Which biaxial strain in the (010) plane gives In3Au4Sn (Pmm2) the density we want?

In this exercise, we look for the biaxial strain in the (010) plane at which In3Au4Sn (Pmm2) has a density of 11.814 g/cm³, to within 0.010 g/cm³. The calculations use PBE in VASP. The settings you can choose from are -3, -1.5, 0, +1.5 and +3 %, and nothing in between can be run.

Our first run is at 0 %. The result is 11.739 g/cm³. We move to −1.5 %, since the value so far is too low and stretching a crystal usually lowers its density. This run gives 11.815 g/cm³. We are within the tolerance now, so the search stops here after two runs.